Which of the crystals that contain tellurium has the wanted effective electron mass

The aim is to find, among 8 crystals that contain tellurium, one with an effective electron mass of 0.11 mₑ, within a tolerance of 0.01 mₑ. The calculations use PBEsol in VASP and are done one candidate at a time. Earlier calculations give the minimum direct gap for every candidate, as shown in the following table.

```
candidate    structure  minimum direct gap (eV)
Li2SnTeO6           R3                    2.068
Ge2PbTe3          Immm                    0.398
Zn3Te2Se         I-4m2                    1.021
GaInTeS2          Imm2                    1.724
Cd2Pb3Te2S3        R3m                    0.782
Zn5Te4S            R3m                    0.494
HgPb5Te5S           Cm                    0.869
Ga2TeSe2            P1                    1.066
```

We rely on a trend seen in earlier results for crystals that contain tellurium. Those with a larger minimum direct gap mostly have a larger effective electron mass.

For the first candidate, HgPb5Te5S, the effective electron mass comes out as 0.30 mₑ.

Since the result exceeds the target, the next choice is Ge2PbTe3, whose minimum direct gap of 0.398 eV is smaller. It yields 0.11 mₑ.

This crystal is the one the search was for. It took two runs to find it.